At which biaxial strain in the (001) plane does the effective hole mass of Si2GeN4 (P2_1/m) come to 1.058 mₑ, to within 0.006 mₑ? This is answered here by PBEsol calculations using VASP 6.6.1. The calculations were performed on structures previously relaxed at the LDA level. No settings other than -1, 0, +1 and +2 % are available for runs.

At 0 %, a value of 1.123 mₑ is obtained. This is too high. Since one run does not show which direction to take, a second run is made at -1 %, giving 1.171 mₑ. The last two runs, joined by a straight line, put the target at roughly +1.4 %. The run is made at +1 %, the nearest available setting, and gives 1.089 mₑ. On a straight line through the last two results the target lies near +1.8 %. This is approximated by +2 %, which gives 1.060 mₑ. The result agrees with the target, 1.058 mₑ, to within the tolerance. The search is therefore stopped.